AlInSbAs (Pmm2): strain normal to the plane against biaxial strain in the (001) plane

Runs with PBE in VASP are used to find the biaxial strain in the (001) plane at which AlInSbAs (Pmm2) reaches a strain normal to the plane of -0.494 %. A deviation of up to 0.100 % is accepted. We can run at -1, -0.5, +0.5 and +1 %. No other settings are possible.

We start at +1 %. The result is -1.013 %.

So far the result is too low. Since a crystal that is stretched in a plane usually gets thinner across it, the next run uses -0.5 %. The result is 0.502 %.

A straight line through the two latest points suggests +0.49 %. Running at +0.5 %, as close as the settings allow, gives -0.505 %.

With -0.505 % at +0.5 %, the target is met after three runs.